## Search over strain along a shortest lattice vector under uniaxial stress for a target effective hole mass of TiPt2Se4S2 (single layer)

This section records a search for the strain along a shortest lattice vector under uniaxial stress at which the effective hole mass of TiPt2Se4S2 (single layer) equals 0.41 mₑ to within 0.01 mₑ. All runs used PBEsol in VASP 6.6.1. Calculations are possible at -2, -1, 0, +1 and +2 % only, and at no other setting.

The first run, at +1 %, gives 0.37 mₑ. Too low, but from one run alone I could not tell which way to move. A second run at -1 % gives 0.30 mₑ. The linear estimate from the last two runs is about +2.1 %. I used +2 %, the nearest setting available, and it gives 0.41 mₑ. That is close enough to 0.41 mₑ. The search ends at +2 %, with 0.41 mₑ.